# Strain along [100] under uniaxial stress needed for a given effective hole mass in LaHfNO2 (I2_12_12_1)

Question: at which strain along [100] under uniaxial stress does the effective hole mass of LaHfNO2 (I2_12_12_1) reach 1.136 mₑ, within 0.005 mₑ? Calculations with PBEsol in CP2K 2026.2 answer it. The geometries come from a prior relaxation with r2SCAN. The accessible settings are limited to -1, -0.5, 0, +0.5 and +1 %.

At 0 % the first run gives 1.159 mₑ.

This is too high, and one run does not show which way to go. A second run at +0.5 % gives 1.136 mₑ. The target is met at +0.5 % (1.136 mₑ) after two runs.